The density of ZrHfTi2S8 (P3m1) should come to 3.87 g/cm³, within 0.01 g/cm³. I searched for the biaxial strain in the (0001) plane that does this, using PET-MAD-S 1.6+D3(BJ) in UPET 0.3.1. We can only run it at 0, +1.5, +3 and +4.5 %.

I started at 0 %. That gave 4.14 g/cm³. We are too high at this point. It is known that stretching a crystal usually lowers its density. That points to +1.5 %, which gives 4.04 g/cm³.

A straight line through the last two runs reaches the target at about +4.1 %. The nearest available setting is +4.5 %. It gave 3.87 g/cm³. This lies within the tolerance of the target. The search took three runs.

Here are all the runs, in the order I made them.

<table>
<tr><th>strain (%)</th><th>density (g/cm³)</th></tr>
<tr><td>0</td><td>4.14</td></tr>
<tr><td>1.5</td><td>4.04</td></tr>
<tr><td>4.5</td><td>3.87</td></tr>
</table>